## Reaching a wanted volume per atom in NdRh3C (Pm-3m): a scan of the biaxial strain in the (001) plane

Calculations with r2SCAN in VASP 6.6.1 are used to find the biaxial strain in the (001) plane at which NdRh3C (Pm-3m) has a volume per atom of 14.79 Å³, to within 0.02 Å³. The choice is limited to -1.5, -0.75, 0, +0.75 and +1.5 %, because runs were possible only at these settings.

At 0 %, the first calculation gives 14.88 Å³. Up to this point the value was too high. It is known that stretching a crystal usually gives it more volume, so the search moved to -1.5 % and obtained 14.68 Å³. A linear estimate from the last two runs puts the target at about -0.68 %, so the next run is at -0.75 %, the nearest setting available. It gives 14.78 Å³. This meets the target within the tolerance, which ended the search.